The search covered 8 crystals that contain selenium, and the aim was an effective hole mass of 0.32 mₑ, within 0.02 mₑ. The effective hole mass was obtained for each candidate in turn with r2SCAN in VASP 6.6.1.

Earlier calculations had already given the minimum direct gap for every candidate. These values are collected below.

```json
[
  {"candidate": "GeSe2 (P3_121)", "minimum direct gap (eV)": 1.56},
  {"candidate": "MgZn2Te2Se (Cm)", "minimum direct gap (eV)": 1.47},
  {"candidate": "Cd4Te3Se (P3m1)", "minimum direct gap (eV)": 0.82},
  {"candidate": "VCu3SeS3 (R3m)", "minimum direct gap (eV)": 1.48},
  {"candidate": "Sn4Se3S5 (R3m)", "minimum direct gap (eV)": 0.99},
  {"candidate": "Al2SeS2 (Imm2)", "minimum direct gap (eV)": 1.65},
  {"candidate": "Sn6Pb2Te2Se5S (Pm)", "minimum direct gap (eV)": 1.11},
  {"candidate": "Zn3Cd2Te3Se2 (Cm)", "minimum direct gap (eV)": 1.20}
]
```

Previous results had indicated that, among crystals that contain selenium, a larger minimum direct gap usually meant a larger effective hole mass, and candidates were chosen with this in view.

The first crystal calculated was GeSe2. Its effective hole mass came out at 0.83 mₑ. This was too high, so a crystal with a smaller minimum direct gap was taken next: Sn4Se3S5, whose minimum direct gap was 0.99 eV. It gave 0.72 mₑ. As the value was above the target, Cd4Te3Se was calculated next, having a smaller minimum direct gap, 0.82 eV. It gave 0.24 mₑ. After three runs, the search was brought to a close with no crystal found. The results gathered up to that point, read according to the guiding rule, placed the minimum direct gap of the sought crystal between 0.82 eV and 0.99 eV. No remaining candidate had a value in that interval, and the closest result had been 0.24 mₑ for Cd4Te3Se.